Which of 14 crystals that contain zirconium has a mean nearest-neighbour distance of 1.83 Å, within 0.03 Å? We calculate the mean nearest-neighbour distance candidate by candidate with AM05 in SIESTA 5.4.2. The candidates and their known mean atomic mass are:

```
candidate,structure,mean atomic mass (u)
ZrSi2GeO8,Cmm2,29.0
MgZrS3,Cm,42.3
ZrSi6Ge3C4,R3m,37.5
BaZrO3,cubic perovskite,55.3
KLaZr2O6,I-42m,45.6
Mg2ZrSnO6,P4/mmm,35.5
ZrAlCu,Imma,60.6
Zr2Ti3N5,R-3m,39.6
ZrSiS,P4/nmm,50.5
ZrHfTi2O8,P2,41.1
ZrMoN2,P3m1,53.8
Sr2ZrPbO6,P4/mmm,57.0
ZrAlAg,Imma,75.4
ZrVSi2,Pmn2_1,49.6
```

Among crystals that contain zirconium, a higher mean atomic mass mostly goes with a larger mean nearest-neighbour distance, according to earlier results. We use this to pick the next candidate.

The search opens with ZrVSi2. Its mean nearest-neighbour distance is 2.49 Å.

Since the result is too high, we go to a lower mean atomic mass: ZrSi2GeO8, at 29.0 u, gives 1.83 Å.

This crystal is the one the search looks for, and the search ends after two runs.